# Which of the crystals that contain indium meets a target formation energy

This search uses r2SCAN in VASP to calculate the formation energy of 11 crystals that contain indium, one at a time, until one comes to −0.543 eV/atom within 0.040 eV/atom.

From previous calculations, the volume per atom of every candidate is known. The table lists them.

```
candidate     structure  volume per atom (Å³)
Al4In2BiAs4P       P3m1                 25.50
Ga4InSb5            R3m                 30.11
AlIn2AsP2         I-4m2                 24.64
GaIn5Sb6          P-4m2                 34.22
Al2In4Sb3As3         Cm                 29.61
YScIn2N4           P2/m                 12.86
In4As2PN            R3m                 24.39
AlGaIn6P8          Amm2                 20.15
ScIn3N4              Pm                 15.35
In2PTe             Imma                 27.92
Y6Sc4GaInN12       C2/m                 13.20
```

Earlier results for crystals that contain indium show that those with a larger volume per atom mostly have a higher formation energy, which helps guide the choice.

We start with AlIn2AsP2. Its formation energy comes out at −0.474 eV/atom. Above target. Next is In4As2PN, chosen for its smaller volume per atom (24.39 Å³), and it gives −0.153 eV/atom. The value for In4As2PN drifted away from the target despite its volume per atom. So volume per atom is not all that matters, and the search carries on. To bring the value down toward the target, AlGaIn6P8 was taken next for its smaller volume per atom of 20.15 Å³. The result was −0.085 eV/atom. Against the rule of thumb, AlGaIn6P8 took the result further from the target. Clearly volume per atom is not the whole story, and we continue. Being too high, the result leads to Y6Sc4GaInN12, a candidate with a smaller volume per atom of 13.20 Å³. Its calculation gives −1.658 eV/atom. That is too low, so a crystal with a larger volume per atom is next: ScIn3N4, whose volume per atom is 15.35 Å³. It gives −0.569 eV/atom. This crystal fits the target, and the search ends here.